# Tuning the minimum direct gap of WMoSe2S2 (P-6m2) by biaxial strain in the (0001) plane

Exercise: at which biaxial strain in the (0001) plane does the minimum direct gap of WMoSe2S2 (P-6m2) reach 0.678 eV, within 0.010 eV? We answer this with rev-vdW-DF2 calculations in CP2K 2026.2. Consider only -1, -0.5, 0, +0.5 and +1 %, since runs at any other setting are not possible here.

A first calculation at +1 % gives 0.451 eV.

The first value is too low, and it was obtained at an end of the range. Only one direction is left. Setting +0.5 % gives 0.505 eV.

From the last two runs, a linear estimate gives -1.10 %. The run at the nearest setting, -1 %, yields 0.683 eV.

This meets the target of 0.678 eV within the tolerance. The search ends after three runs.

The complete sequence of runs is summarized below.

```
strain (%)	minimum direct gap (eV)
1	0.451
0.5	0.505
-1	0.683
```